The task is set for TeO2 (P2_12_12_1). At which biaxial strain in the (100) plane does its density come to 5.358 g/cm³, within 0.020 g/cm³? Calculations with SevenNet-l3i5 in SevenNet 0.13.0 are used to answer this. Calculations can be carried out at -1, 0, +1 and +2 %, and at no other settings.

At 0 %, a first value of 5.270 g/cm³ is obtained. -1 % is chosen next. The reason is that the current value is too low and stretching a crystal usually lowers its density. The run at -1 % gives 5.371 g/cm³. The tolerance is met, so no further runs are needed.